### Tuning of the refractive index at 589 nm of RuO2 (rutile) by shear strain between [100] and [001]

For RuO2 (rutile), the shear strain between [100] and [001] giving a refractive index at 589 nm of 0.660 within 0.004 is located with OFR2 calculations in VASP 6.6.1. Calculations can be carried out only at 0, +2.25, +4.5 and +6.75 %.

At +6.75 %, a value of 0.710 is obtained. The opening run at the outermost setting gave too high a value. The search was accordingly continued on the only side left, with +2.25 %, for which 0.635 was obtained. Linear estimation from the last two runs gives about +3.8 %. The run is made at +4.5 %, the closest available, with the result 0.660. Since the target is reached within the tolerance, the search is complete.

The runs are summarised in the following table, in order of execution.

\begin{tabular}{lr}
\hline
strain (\%) & refractive index at 589 nm \\
\hline
6.75 & 0.710 \\
2.25 & 0.635 \\
4.5 & 0.660 \\
\hline
\end{tabular}